The task is to find, among 9 crystals that contain aluminium, one with an effective electron mass of 0.12 mₑ to within 0.02 mₑ. Candidates are calculated one by one with PBE in SIESTA. All structures used here had first been relaxed with PBEsol. Values of the minimum direct gap from earlier calculations are given for each candidate in the table below.

```
candidate           minimum direct gap (eV)
GaAlSb2 (R3m)                         0.430
ScAl4GaN6 (Cm)                        3.585
Al6AsP5 (Pm)                          1.452
Al3Ga2As4P (I-4m2)                    1.325
LaAlO3 (Imma)                         3.872
GaAlSb2 (Cm)                          0.817
AlIn3O6 (R3)                          1.869
Al4GaInN6 (Cm)                        2.497
BaHfAl2O6 (R32)                       3.330
```

Among crystals that contain aluminium, a larger minimum direct gap has mostly gone with a larger effective electron mass in earlier results, and the choice is guided by this. For GaAlSb2 (R3m), the first candidate, the effective electron mass comes out at 0.04 mₑ. The result falls short of the target. The next candidate is therefore Al3Ga2As4P, whose minimum direct gap is larger at 1.325 eV, and it yields 0.16 mₑ. Drawing a straight line through the two latest results gives a minimum direct gap of roughly 1.027 eV. GaAlSb2 (Cm), with 0.817 eV, is nearest among those remaining and returns 0.13 mₑ. That result is within the tolerance, and this crystal is therefore the one sought.